Finding a match for a specified maximum zone-centre phonon frequency without LO shift among crystals that contain copper

To find a crystal among 12 crystals that contain copper whose maximum zone-centre phonon frequency without LO shift equals 673 cm⁻¹ within 10 cm⁻¹, we calculated the maximum zone-centre phonon frequency without LO shift candidate by candidate using PBEsol in GPAW. Values of the mean nearest-neighbour distance for all candidates are available from earlier calculations and are listed below.

| candidate | structure | mean nearest-neighbour distance (Å) |
|---|---|---|
| CdCuO2 | P4/mmm | 2.235 |
| Cu3N | ReO3 type | 1.893 |
| AlCuAg | P3m1 | 2.604 |
| Hf2Cu | I4/mmm | 2.811 |
| MnAlCu2 | Heusler | 2.537 |
| CaCu2Te2 | P-3m1 | 2.706 |
| Ti3Cu | Pm-3n | 2.537 |
| KCuTe | P4/nmm | 2.914 |
| CuPdSb2 | P-3m1 | 2.674 |
| CoCu | WC type | 2.467 |
| CuW | P4/mmm | 2.615 |
| Cu2ICl | P3m1 | 2.374 |

Earlier results for crystals that contain copper show that those with a larger mean nearest-neighbour distance mostly have a lower maximum zone-centre phonon frequency without LO shift, and this trend guided the choice among the candidates.

1. The first candidate, Hf2Cu, gives a maximum zone-centre phonon frequency without LO shift of 162 cm⁻¹.
2. This is below the target, so we turned to a crystal with a smaller mean nearest-neighbour distance, namely CdCuO2 (2.235 Å), which gives 499 cm⁻¹.
3. A straight line through the last two results puts the target at a mean nearest-neighbour distance of about 1.938 Å. Of those left, Cu3N comes nearest (1.893 Å), and it gives 678 cm⁻¹.

This candidate is accordingly the crystal in question, which brought the search to an end.